Which biaxial strain in the (0001) plane gives ScGeSbTe4 (R3m) the density we want?

Using rVV10 in the unnamed code, I look for the biaxial strain in the (0001) plane at which the density of ScGeSbTe4 (R3m) equals 5.681 g/cm³, within 0.010 g/cm³. Runs are available at -2, -1, 0, +1 and +2 % and at no other setting.

At 0 %, the first result is 5.660 g/cm³.
With the value too low, I look at what we know: stretching a crystal usually lowers its density. This points me to -1 %, and that run gives 5.718 g/cm³.
The search ends without a match. The target of 5.681 g/cm³ lies between the results for -1 % and 0 %, which are neighbours, yet both miss the tolerance. I report 0 % as the closest, with 5.660 g/cm³. Interpolating linearly between the two gives about -0.4 %.